I looked for a crystal with a minimum direct gap of 0.77 eV, within 0.10 eV, among 12 crystals of space group P3m1, working through them one at a time with LDA in SIESTA. The crystal structures themselves had been relaxed beforehand with PBEsol.

For every candidate the mean atomic mass was already available, as the table below shows.

<table>
<tr><th>candidate</th><th>mean atomic mass (u)</th></tr>
<tr><td>AlGaInAs3</td><td>72.72</td></tr>
<tr><td>Mg2Zn4Te3S3</td><td>65.76</td></tr>
<tr><td>LiGaS2</td><td>35.20</td></tr>
<tr><td>ScGaInN3</td><td>45.25</td></tr>
<tr><td>ZnCdSe2</td><td>83.93</td></tr>
<tr><td>AlGaInN3</td><td>42.26</td></tr>
<tr><td>Mg3BeO4</td><td>18.24</td></tr>
<tr><td>YAlN2</td><td>35.98</td></tr>
<tr><td>Si3SnC4</td><td>31.38</td></tr>
<tr><td>Al2BAs3</td><td>48.26</td></tr>
<tr><td>Zn3Pb3SeS5</td><td>88.08</td></tr>
<tr><td>ScAlN2</td><td>24.99</td></tr>
</table>

Earlier results for crystals of space group P3m1 show that those with a higher mean atomic mass mostly have a smaller minimum direct gap, and I used this to guide the choice.

For Mg3BeO4, the first one I calculated, the result was 3.93 eV. That is too high, so next I took a crystal with a higher mean atomic mass: AlGaInAs3, whose mean atomic mass is 72.72 u. It gave 0.15 eV. On a straight line through the previous two points the target falls at a mean atomic mass of about 63.78 u. Taking the nearest candidate left, Mg2Zn4Te3S3 (65.76 u), gave 0.70 eV. This is therefore the crystal the search was meant to find, reached after three runs.